I search for the strain along [0001] under uniaxial stress that gives Mg4Zn3O7 (R-3m) a minimum direct gap of 2.696 eV, within 0.007 eV. The runs use PBEsol in VASP 6.6.1. Keep in mind that the setup allows 0, +0.75, +1.5 and +2.25 % and nothing else.

The first result, at 0 %, is 2.737 eV. The first run was made at an extreme of the available settings, and the value obtained was too high. Only the settings on one side therefore remain, and +1.5 % is taken next. It gives 2.645 eV. A straight line through the last two runs reaches the target at about +0.67 %. The nearest setting available is +0.75 %, and it gives 2.692 eV. That meets the target: at +0.75 % the value is 2.692 eV, after three runs in all.